The aim is to find the strain along [1-100] under uniaxial stress at which MoPb2 (P6_422) has a volume per atom of 21.33 Å³ to within 0.01 Å³. Each run is a PBEsol calculation in VASP. Calculations are available only at -2.25, -1.5, -0.75 and 0 %.

A first calculation at 0 % returns 21.54 Å³. The value so far is too high. Since stretching a crystal usually gives it more volume, the next run uses -1.5 %, which gives 21.40 Å³. A straight line through the two latest results crosses the target at roughly -2.25 %. With -2.25 % as the nearest available setting, the run gives 21.33 Å³. This meets the target within the tolerance, which ends the search.

All runs described above are listed below in the order they were made.

| strain (%) | volume per atom (Å³) |
|---|---|
| 0 | 21.54 |
| -1.5 | 21.40 |
| -2.25 | 21.33 |